**Control of the band gap of ZrSeS (single layer) through the biaxial strain in its plane**

This section finds the biaxial strain in its plane that gives ZrSeS (single layer) a band gap of 0.690 eV, within 0.010 eV. All runs used PBEsol as implemented in VASP 6.6.1. Only 0, +0.5, +1 and +2 % are available as settings for the runs.

The first run, at 0 %, gives 0.567 eV. The first run, at one end of the range of settings, gave a value below the target. All remaining settings lay on one side of it. We therefore ran +1 % next, which gave 0.695 eV. The search stops here, since the result matches 0.690 eV within the tolerance. By interpolation, the value would be exactly 0.690 eV at about +0.961 %.